For CaCl2 (single layer), the aim is an ionisation energy of 8.527 eV within 0.010 eV. The biaxial strain in its plane is varied, and each setting is calculated with r2SCAN in GPAW. Only the settings -1.2, 0, +1.2 and +2.4 % were available for the runs.

The initial setting is 0 %, and it gives 8.591 eV. That result is too high. To see which direction lowers it, a second run is made at +1.2 %, giving 8.526 eV. Since this matches the target of 8.527 eV within the tolerance, no further runs are needed. Between the runs, the interpolated setting for exactly 8.527 eV is about +1.18 %.